We sought, among 12 crystals of three elements, a crystal with an effective hole mass of 1.28 mₑ, within 0.06 mₑ. The effective hole mass was calculated for one candidate at a time with LDA in GPAW 26.7.0. The crystal structures had previously been relaxed with PBEsol. For reference, the values of minimum direct gap obtained in earlier calculations are summarised below for all candidates.

```
candidate,structure,minimum direct gap (eV)
HfGeO4,Cmmm,1.49
Ga2HgSe4,I-4,0.86
ScAlN2,P-4m2,2.81
Na2CdSe2,Ibam,1.12
ZnPbS2,Cm,1.41
Si3Ge3N8,Cc,3.44
Zn3CdSe4,P-43m,0.84
LiInO2,P4_12_12,1.68
PbPTe3,P2_1/c,0.60
InAg3S2,Ibam,0.55
TlPbBr3,cubic perovskite,1.29
B4AsP3,I-42m,1.53
```

Among crystals of three elements, a larger minimum direct gap has in earlier results mostly gone with a larger effective hole mass. The selection of candidates was guided accordingly.

The first calculation, for ZnPbS2, yields an effective hole mass of 0.43 mₑ.

Being below the target, this result points to a larger minimum direct gap. ScAlN2, with 2.81 eV, was therefore calculated next and gives 1.85 mₑ.

Being above the target, this result points to a smaller minimum direct gap. LiInO2, with 1.68 eV, was therefore calculated next and gives 1.29 mₑ.

The search thus ends with this crystal, whose value agrees with the target of 1.28 mₑ within the tolerance.